# Search of crystals that contain germanium for a wanted density

Calculations with PBE in VASP were used to find, among 15 crystals that contain germanium, one whose density is 9.3 g/cm³, within 0.4 g/cm³. One candidate was calculated at a time. Known values of the mean atomic mass for all candidates are listed below.

```
candidate,mean atomic mass (u)
KGe3Pb (Pm-3m),92.8
KGe3Pb (P6_3/mmc),92.8
W3Ge2 (Pm-3m),139.4
GeN (zinc blende),43.3
WGe (zinc blende),128.2
LiGeN (Cmmm),31.2
MgGeC2 (P6_222),30.2
PdGe3 (P4mm),81.1
PtSi4Ge (F-43m),63.3
HgRu2Ge2 (I4/mmm),109.6
MgBe3Ge (P6/mmm),24.8
Ta4IrGe (F-43m),164.8
GeS (zinc blende),52.3
Ge7I (P-43m),79.4
Li3Ge2 (P-3m1),33.2
```

For crystals that contain germanium, a higher mean atomic mass has been found in earlier results to go mostly with a higher density. The choice was guided by this.

The first candidate taken was Ge7I, and its density came out as 4.6 g/cm³. Too low a result was obtained, and the next candidate, WGe, was picked for its higher mean atomic mass of 128.2 u. Its result is 9.2 g/cm³. This crystal is therefore the one that was looked for, and the search was ended there.